### Selecting from films with (11-20) faces by electron affinity

The goal is an electron affinity of 4.3 eV, within 0.1 eV. We test 11 films with (11-20) faces one by one, using r2SCAN+rVV10 in VASP 6.6.1. The crystal structures were relaxed with PBE beforehand. Earlier calculations provide the following values of band gap.

| candidate | crystal structure | film | band gap (eV) |
|---|---|---|---|
| Ga2SbP(11-20) | – | 8 Å, Sb at the surface | 1.479 |
| MgZrN2(11-20) | R-3m | 6.4 Å | 2.002 |
| Al3GaSb3As(11-20) | R3m | 4.3 Å | 1.716 |
| InSb(11-20) | wurtzite | 11.7 Å | 0.934 |
| Ge3Sn(11-20) | R3m | 4.2 Å, H-capped | 1.815 |
| ZnSnAs2(11-20) | P3m1 | 8.4 Å | 0.709 |
| GaAlSb2(11-20) | P3m1 | 6.6 Å | 0.642 |
| Al4InAs2P3(11-20) | R3m | 4.0 Å | 2.363 |
| GaInSb2(11-20) | P3m1 | 9.1 Å | 1.109 |
| SiGe5(11-20) | P3m1 | 8.1 Å, H-capped | 1.309 |
| AlGa2N3(11-20) | P3m1 | 8.0 Å | 1.946 |

Among films with (11-20) faces, those with a larger band gap mostly have a smaller electron affinity, according to earlier results. The search uses this trend. The search begins with SiGe5(11-20), which gives 3.4 eV. Since the value is too low, we try GaAlSb2(11-20). Its band gap of 0.642 eV is smaller. The result is 4.6 eV. A linear estimate from the last two results points to a band gap near 0.809 eV. The closest remaining candidate is ZnSnAs2(11-20) (0.709 eV). Its result is 4.5 eV. This is too high, so a crystal with a larger band gap is next: InSb(11-20), with 0.934 eV. It gives 4.0 eV. The search ended without a match. The results so far and the search rule place the wanted band gap between 0.709 eV and 0.934 eV. No untried candidate falls in that range. The closest result was that of ZnSnAs2(11-20), at 4.5 eV.